### Searching crystals of space group R3m that contain sulfur for a wanted band gap

In this part we want to find which of 14 crystals of space group R3m that contain sulfur has a band gap of 0.48 eV, within 0.07 eV. The band gap is calculated for one candidate at a time with PBEsol+D3 in SIESTA 5.4.2. From earlier calculations we already know the volume per atom for every candidate. These values are shown here:

| candidate | volume per atom (Å³) |
|---|---|
| Hg5Se2S3 | 26.466 |
| Ga4Se3S | 23.481 |
| ZnCd3SeS3 | 23.205 |
| Al2SeS | 22.770 |
| Cd5Se2S3 | 25.703 |
| MgZn4SeS4 | 20.348 |
| SiPbCS | 21.630 |
| Mg5Se2S3 | 23.896 |
| CdZnS2 | 21.591 |
| In2SeS | 27.017 |
| Al4Se3S | 23.731 |
| Zn5Se2S3 | 20.312 |
| MgCdS2 | 23.472 |
| In4Se3S | 28.032 |

To pick candidates, we used a trend from earlier results for crystals of space group R3m that contain sulfur. There, a larger volume per atom mostly comes with a smaller band gap.

We started with Mg5Se2S3, which gives 2.70 eV. This is higher than we want, so we went to In4Se3S, whose volume per atom of 28.032 Å³ is larger. We get 0.31 eV. From a straight line through the last two results, the target lies at a volume per atom of about 27.738 Å³. The nearest candidate left is In2SeS, with 27.017 Å³, giving 0.43 eV. That is close enough, so this is the one.